**Screening titanium vacancies in crystals that contain aluminium for a set value of defect formation energy**

Using PET-OMat-S in UPET, we calculate the defect formation energy of 13 titanium vacancies in crystals that contain aluminium one by one until one reaches 1.97 eV within 0.10 eV. For each candidate, the outward shift of the neighbours from earlier calculations is listed below.

```
candidate   crystal structure                                      defect  mean outward shift of neighbours (Å)
TiAlMoC                 P-6m2                Ti vacancy, cell of 31 atoms                                 0.006
Ti4Al11Ni                P4mm  Ti vacancy (site 3 of 4), cell of 31 atoms                                −0.086
TiAl2Mo3C2               P3m1                Ti vacancy, cell of 31 atoms                                 0.005
Ti4AlInC2               P-6m2  Ti vacancy (site 2 of 2), cell of 31 atoms                                 0.085
Zr3Ti2Al                  R32                Ti vacancy, cell of 23 atoms                                 0.029
Ti2AlC               P6_3/mmc                Ti vacancy, cell of 31 atoms                                 0.081
TiAl5CoMo              P4/mmm                Ti vacancy, cell of 31 atoms                                −0.046
TiAl4Cu                 I-4m2                Ti vacancy, cell of 23 atoms                                −0.015
TiNbAlC                 P-3m1                Ti vacancy, cell of 31 atoms                                 0.087
TiAl3                    Cmmm                Ti vacancy, cell of 35 atoms                                −0.022
Ti3NbAl2C2               P3m1  Ti vacancy (site 2 of 3), cell of 31 atoms                                 0.086
Ti5Al2C3                 R-3m  Ti vacancy (site 1 of 3), cell of 39 atoms                                 0.078
Ti3Al8Mo                 Amm2  Ti vacancy (site 3 of 3), cell of 35 atoms                                −0.040
```

The choice is guided by earlier results for titanium vacancies in crystals that contain aluminium: there, a larger outward shift of the neighbours mostly means a higher defect formation energy.

The first candidate is the Ti vacancy in TiAl2Mo3C2, with a defect formation energy of 3.97 eV. Since the value is too high, we pick the Ti vacancy in TiAl5CoMo, whose outward shift of the neighbours is smaller at −0.046 Å. The result is 2.47 eV. This is too high, so next is a crystal with a smaller outward shift of the neighbours: the Ti vacancy in Ti4Al11Ni, with −0.086 Å. It gives 1.13 eV. With all three runs done, the search has not reached its target of 1.97 eV. The outward shift of the neighbours sought should fall between −0.086 Å and −0.046 Å, as the results and the search rule indicate, but the untried candidates all lie outside that range. The closest value, 2.47 eV, belongs to the Ti vacancy in TiAl5CoMo.